The question is which strain along [0001] under uniaxial stress brings the volume per atom of Sc3BiO6 (R3) to 13.17 Å³, within 0.01 Å³. Calculations with MACE-MPA-0 in MACE answer it. Runs are possible only at 0, +0.5, +1 and +1.5 %.

The first run, at 0 %, gives 13.11 Å³. The value so far is too low. It is known that stretching a crystal usually gives it more volume. This points to +0.5 %. The run there gave 13.14 Å³.

The linear estimate from the last two runs is about +1.00 %. The closest setting on offer is +1 %. The result is 13.17 Å³. This matches the target within the tolerance. The search ends here.